The following runs, performed with GFN1-xTB in tblite 0.8.0, seek the pressure that brings the lattice parameter a of InAs (zinc blende) to 6.0505 Å, with a tolerance of 0.0060 Å. Calculations are available only at the following settings: 0, 1, 2, 3 and 4 GPa.

A first calculation at 4 GPa returns 5.9561 Å.

So far the result is too low. It is known that pressure usually shortens the lattice parameters. The search therefore moves to 3 GPa, which yields 5.9835 Å.

The straight line defined by the last two runs meets the target at approximately 0.6 GPa. The next run is therefore made at 1 GPa, the nearest available setting, giving 6.0477 Å.

This value meets the target of 6.0505 Å within the tolerance, which concludes the search.